We want the share of P replaced by As that brings the entropy at 298 K of LaP (rock salt) to 40.6 J/(K·mol of atoms), allowing 0.4 J/(K·mol of atoms) either way. Calculations with PET-OMAD-S in UPET settle this. We can only run the calculation at 0, 25, 50, 75 and 100 %.

At 75 %, the first run gives 43.6 J/(K·mol of atoms).

The value is too high. With a single run we cannot yet tell the direction, so the next run is at 25 %, which gives 40.4 J/(K·mol of atoms).

This is close enough to the target of 40.6 J/(K·mol of atoms), and the search ends after two runs.

To hit 40.6 J/(K·mol of atoms) exactly, interpolation between the runs points to about 28.1 %.